Protocol: setting the volume per atom of V2In2S3O3 (C2) through the biaxial strain in the (001) plane

At which biaxial strain in the (001) plane does the volume per atom of V2In2S3O3 (C2) reach 18.00 Å³, within 0.02 Å³? This is answered by calculations with CHGNet 0.3.0 in the chgnet package. Calculations are available only at the following settings: -0.8, 0, +0.8 and +1.6 %.

Run 1 is made at 0 %. It gives 17.75 Å³.
The present result is too low, and stretching a crystal usually gives it more volume. This points to +1.6 % as the next setting. There the value comes out at 18.01 Å³.
With this the target of 18.00 Å³ is met within the tolerance, and the search is complete.